# Screening crystals of space group P3m1 that contain tin for a target density of states near the Fermi level

Calculations with PBE in SIESTA 5.4.2 were run on one candidate at a time to find which of 12 crystals of space group P3m1 that contain tin had a density of states near the Fermi level of 0.33 states/eV per atom, within 0.02 states/eV per atom. The crystal structures had been relaxed with PBEsol before these calculations. For each candidate, the mean atomic mass was known beforehand:

```json
[
  {"candidate": "HfGeSnC", "mean atomic mass (u)": 95},
  {"candidate": "Ti2Ta3Sn2C3", "mean atomic mass (u)": 91},
  {"candidate": "Ti2Si3Sn2C3", "mean atomic mass (u)": 45},
  {"candidate": "Al2Cu2Au3Sn2", "mean atomic mass (u)": 112},
  {"candidate": "In3Ni2Au2Sn3", "mean atomic mass (u)": 121},
  {"candidate": "VGeSnC", "mean atomic mass (u)": 64},
  {"candidate": "TaGeSnC", "mean atomic mass (u)": 96},
  {"candidate": "GeSn", "mean atomic mass (u)": 96},
  {"candidate": "InAuPdSn", "mean atomic mass (u)": 134},
  {"candidate": "Ti2Sn2Pb3C3", "mean atomic mass (u)": 99},
  {"candidate": "ZrGeSnC", "mean atomic mass (u)": 74},
  {"candidate": "GeSnPbC", "mean atomic mass (u)": 103}
]
```

In earlier results for crystals of space group P3m1 that contain tin, a lower density of states near the Fermi level was mostly found where the mean atomic mass was higher. This trend guided the search. HfGeSnC was calculated first and gave 0.49 states/eV per atom. Since the last result exceeded the target, In3Ni2Au2Sn3 was tried next, as its mean atomic mass of 121 u was higher. It gave 0.33 states/eV per atom. In3Ni2Au2Sn3 reached the target of 0.33 states/eV per atom with a result of 0.33 states/eV per atom.